Objective: identify which of 14 crystals of space group R3m that contain sulfur has an elastic constant C33 of 102.70 GPa, within 2.00 GPa. The elastic constant C33 is calculated with PET-OMAD-S in UPET, one candidate at a time.

For each candidate, mean nearest-neighbour distance is already available from earlier calculations:

| candidate | mean nearest-neighbour distance (Å) |
|---|---|
| Mg5SeS4 | 2.4562 |
| Sn2Pb5Se2S5 | 2.9429 |
| Hg2SeS | 2.5685 |
| Cd4Hg4TeSe4S3 | 2.5897 |
| MgZn2CdS4 | 2.3629 |
| CdHgS2 | 2.5292 |
| Zn8Hg2Te4SeS5 | 2.4346 |
| Hg2TeS | 2.6098 |
| In2CS | 2.2752 |
| NaMoSO | 2.2633 |
| GeS | 2.5404 |
| Zn2TeS | 2.3990 |
| Zn3CdHgS5 | 2.3702 |
| NaScTeS | 2.7472 |

Among crystals of space group R3m that contain sulfur, mean nearest-neighbour distance and elastic constant C33 mostly move in opposite directions in earlier results: a larger mean nearest-neighbour distance goes with a lower elastic constant C33. The search uses this.

The first candidate is Hg2SeS, with an elastic constant C33 of 85.40 GPa. Since the value falls short of the target, Zn8Hg2Te4SeS5 is chosen next for its smaller mean nearest-neighbour distance of 2.4346 Å. Result: 113.78 GPa. Joining the last two results by a straight line gives a mean nearest-neighbour distance of roughly 2.4869 Å for the target. The closest candidate left is Mg5SeS4, with 2.4562 Å. It gives 85.64 GPa. The mean nearest-neighbour distance window set by the results and the search rule, 2.4346 Å to 2.4562 Å, contains no untried candidate, so the search ends without a match. The closest result was for Zn8Hg2Te4SeS5, which gave 113.78 GPa.